**Finding a crystal with a wanted net spin moment per atom among crystals that contain aluminium**

The question is which of 12 crystals that contain aluminium reaches a net spin moment per atom of 0.96 μB, with a tolerance of 0.04 μB. PBEsol calculations in FLEUR test one candidate at a time. The structures used here had earlier been relaxed with PBE. Each candidate's density of states near the Fermi level is known from earlier calculations and appears in the following table.

| candidate | structure | DOS within 0.2 eV of the Fermi level (states/eV per atom) |
|---|---|---|
| Mn2Al4NiAg | Pmmm | 0.4 |
| Al2CoRh | P4/mmm | 0.4 |
| Al4CoNi2Pt | I4/mmm | 0.5 |
| MnAl2Ni | P4/mmm | 0.5 |
| AlCo3 | Cu3Au type | 1.6 |
| Mn3AlC | Pm-3m | 0.8 |
| TiAl2Ni | I4/mmm | 1.1 |
| AlFe3 | Fm-3m | 0.9 |
| La2AlCoO6 | P4/mmm | 0.4 |
| Al3CoNiIr | P3m1 | 0.6 |
| Al3Co2Rh | P4/mmm | 0.4 |
| TiAlCoIr | P4mm | 0.7 |

For crystals that contain aluminium, earlier results show that the net spin moment per atom is mostly larger when the density of states near the Fermi level is higher, so the next candidate is chosen with that in mind.

Al2CoRh comes first. Its net spin moment per atom is 0.03 μB. Too low, so the search moves to a higher density of states near the Fermi level. TiAl2Ni, at 1.1 states/eV per atom, gives 0.14 μB. The result is too low. Next is AlCo3, whose density of states near the Fermi level is higher at 1.6 states/eV per atom, and it gives 0.97 μB. The answer is AlCo3, with 0.97 μB, after three runs.